## A crystal with the wanted maximum zone-centre phonon frequency without LO shift, picked from crystals that contain tantalum

Task: among 9 crystals that contain tantalum, find one with a maximum zone-centre phonon frequency without LO shift of 513.4 cm⁻¹ to within 30.0 cm⁻¹. Candidates are calculated one after another with SevenNet-0 in SevenNet.

Earlier calculations give the mean nearest-neighbour distance for all candidates, collected in this table.

| candidate | structure | mean nearest-neighbour distance (Å) |
|---|---|---|
| TaNbS5 | I4mm | 2.321 |
| CsNaTa2O6 | Amm2 | 2.097 |
| Hf2Ti2TaN5 | R3m | 2.184 |
| TaNbW2 | P4/mmm | 2.810 |
| TaN | WC type | 2.238 |
| Li2TaPO6 | R-3 | 1.802 |
| Ta4CoRu | P4/mmm | 2.578 |
| LaTaPb2O6 | Fm-3m | 2.250 |
| TaNbC2 | C2/m | 2.232 |

Among crystals that contain tantalum, a larger mean nearest-neighbour distance mostly goes with a lower maximum zone-centre phonon frequency without LO shift in earlier results. We use that to guide the choice. We started with Li2TaPO6. Its maximum zone-centre phonon frequency without LO shift comes out at 949.6 cm⁻¹. Since the value exceeds the target, the next candidate is LaTaPb2O6, whose mean nearest-neighbour distance is larger at 2.250 Å. Its result is 776.9 cm⁻¹. Too high, so we chose Ta4CoRu, with a larger mean nearest-neighbour distance of 2.578 Å. It gives 171.8 cm⁻¹. Linear estimate: a mean nearest-neighbour distance of about 2.393 Å. The nearest remaining candidate is TaNbS5 at 2.321 Å, which gives 513.6 cm⁻¹. This is the crystal we were looking for, found after four runs.